A search over crystals that contain silicon for a chosen value of minimum direct gap

The question is which of 16 crystals that contain silicon reaches a minimum direct gap of 8.2 eV, within 0.3 eV. We answer it by calculating one candidate after the other with HSE06 in VASP. For each candidate, the table lists the formation energy from earlier calculations.

\begin{tabular}{lr}
\hline
candidate & formation energy (eV/atom) \\
\hline
SiGeO4 (F-43m) & -2.3110 \\
MgSiP2 (I-42d) & -0.4943 \\
SiPb6O8 (F-43m) & -1.4863 \\
MgCuAgSiSe4 (I-4) & -0.6571 \\
SiO2 (C2/m) & -2.7542 \\
Au2HgSiTe3S (Cm) & -0.1550 \\
Cd4SiGeO8 (P2/m) & -1.5361 \\
Ag2HgSiTe3Se (Cm) & -0.2401 \\
SiO2 (I4\_1/amd) & -2.7440 \\
Nb2Co2SiGe (P-4m2) & -0.5011 \\
CdSiN2 (Pna2\_1) & -0.6503 \\
Li2HgSiTe3S (Cm) & -0.6465 \\
LiInSi2O6 (C2/c) & -2.5654 \\
ZnCuAgSiSe4 (I-4) & -0.5075 \\
CuAgHgSiTe4 (I-4) & -0.2192 \\
MgCuAgSiS4 (I-4) & -0.7871 \\
\hline
\end{tabular}

Among crystals that contain silicon, a higher formation energy has mostly gone together with a smaller minimum direct gap in earlier results, and this guides our choice.

The first candidate is CuAgHgSiTe4, and its minimum direct gap comes out as 0.7 eV. This is too low, so we turn to a crystal with a lower formation energy: SiO2 (C2/m), whose formation energy is -2.7542 eV/atom. It gives 8.2 eV. The search is finished, since this crystal comes close enough to 8.2 eV. It took two runs.